Using UPET with PET-OMAD-S+D3(BJ), we search for the share of N replaced by S at which InN (wurtzite) has a lattice parameter c of 5.83 Å, to within 0.01 Å. Runs can be done at 0, 4.17, 6.25 and 12.5 %, but not at any setting in between or beyond.

Our starting point is 4.17 %, which gives 5.73 Å. That is too low, and one run does not show which way to go, so a second run is made at 12.5 %. It gives 5.84 Å. This result is close enough, so no further runs are needed.